The aim is to identify, among 12 crystals that contain tin, a crystal with a shear modulus of 15 GPa within 1 GPa, calculating the shear modulus of one candidate after another with rVV10 in the unnamed plane-wave code.

Earlier calculations have already provided the volume per atom of every candidate, summarised in the table that follows.

```
candidate          volume per atom (Å³)
PtSnSe2S2 (P3m1)                   22.8
WSnSe2S2 (P3m1)                    22.4
SnO (rock salt)                    17.0
GeSnO2 (P4mm)                      16.8
GeSnS2 (Pmc2_1)                    24.0
MoSnS4 (P2/m)                      21.5
GeSnSe2 (Pmc2_1)                   26.9
Pt2Sn3S10 (C2/m)                   22.3
WSnTeS3 (P2_1/m)                   24.3
Ge3SnI8 (R-3m)                     38.0
Ge2Sn2TeSe2S (Pm)                  27.4
SnS (Pnma)                         25.9
```

For crystals that contain tin, earlier calculations indicate that where the volume per atom is larger, the shear modulus is mostly lower. This trend steers the search. The crystal Pt2Sn3S10 comes first, and its shear modulus turns out to be 22 GPa. The value is too high, which points to a larger volume per atom. The next choice, GeSnSe2 at 26.9 Å³, yields 15 GPa. The result lies within the allowed deviation from the target, and this crystal ends the search.